We want to find the strain along [100] under uniaxial stress at which TiNbAl6 (Cmmm) attains a volume per atom of 15.843 Å³, to within 0.009 Å³. This is done with a series of calculations using PET-OMat-S in UPET. The calculations, however, can only be carried out at -1.5, -1, -0.5 and 0 %, and at no other settings.

At 0 %, the initial run gives a value of 15.953 Å³. The result up to this point is too high. It is known that stretching a crystal usually gives it more volume, so the setting has to be shifted accordingly, and with −1 % the calculation gives 15.838 Å³.

That is within the tolerance around the target of 15.843 Å³, which brings the search to an end. An interpolation between the runs places the setting for exactly 15.843 Å³ at about −0.957 %.